We want the density of MgZnO2 (P4/mmm) to be 5.19 g/cm³, within 0.01 g/cm³, and vary the biaxial strain in the (110) plane to get there. The calculations use PBEsol in VASP. Only the following settings can be run: 0, +0.8, +1.6 and +2.4 %.

Run 1 is at 0 %. It gives 5.28 g/cm³. So far the result is too high. From physics we know that stretching a crystal usually lowers its density. Following that, the next run is at +0.8 %, which gives 5.24 g/cm³. From the last two results, a straight line meets the target at roughly +1.80 %. The run at +1.6 %, the closest available, gives 5.19 g/cm³. This is within the tolerance, so the search stops here.